This section searches for the pressure that brings the maximum atomic spin moment of NbCrN2 (R-3m) to 1.568 μB, to within 0.010 μB, using PBEsol calculations in Quantum ESPRESSO 7.5. Calculations can be run only at the settings 0, 5, 10, 15 and 20 GPa, so the answer has to be taken from among these values.

The result of the first run, at 0 GPa, is 1.784 μB. The search began at the edge of the available settings, where the result came out too high. This leaves one direction open, and the run with 10 GPa gives 1.668 μB. A linear estimate from the last two results places the target near 18.6 GPa, so the next run is at 20 GPa, the closest setting. It gives 1.574 μB. This is within the tolerance of the target, so the search ends after three runs.